# A prescribed minimum direct gap for BN (single layer) and the biaxial strain in its plane required to reach it

Calculations with PBE, performed with CP2K, are used to establish at which biaxial strain in its plane the minimum direct gap of BN (single layer) comes to 4.676 eV within 0.010 eV. The settings open to calculation are restricted to -1, 0, +1 and +2 %.

A first calculation is made at +2 %, giving 4.520 eV.

The first run was made at the outermost setting available, and the value it gave lies below the target. Only settings on one side therefore remain, and the next run is made at 0 %, which gives 4.672 eV. The deviation from the target of 4.676 eV is within the tolerance, so the search stops here, after two runs in all.